**Screening of crystals of space group Fm-3m by mean nearest-neighbour distance**

From a set of 9 crystals of space group Fm-3m, a crystal with a mean nearest-neighbour distance of 1.94 Å, allowing a deviation of 0.03 Å, is to be found. Each candidate is calculated individually in VASP 6.6.1 at the PBEsol level. The mean atomic mass of each candidate is already known and is listed in the following table.

```
candidate   mean atomic mass (u)
ZrTiGe2O6                  38.03
Na2LiAlH6                   8.60
Sr2TaAlO6                  47.92
Cs2LiGaCl6                 55.52
ReWPb2O6                   88.04
Rb2InCuCl6                 56.20
CaHfF6                     41.57
K2LuAuI6                  121.15
Ba2HfTiS6                  69.34
```

Candidates are selected using a trend found in earlier results for crystals of space group Fm-3m: those with a higher mean atomic mass mostly have a larger mean nearest-neighbour distance.

The first candidate is Ba2HfTiS6, for which a mean nearest-neighbour distance of 2.60 Å is obtained.

A lower mean atomic mass is sought in the next candidate because the last result lies above the target. This leads to ZrTiGe2O6, with 38.03 u, which gives 2.11 Å.

This result is above the target, so a crystal with a lower mean atomic mass is taken next: Na2LiAlH6, whose mean atomic mass is 8.60 u. It gives 1.93 Å.

This is within the tolerance around the target of 1.94 Å, so this crystal is the one sought. The search is ended after three runs.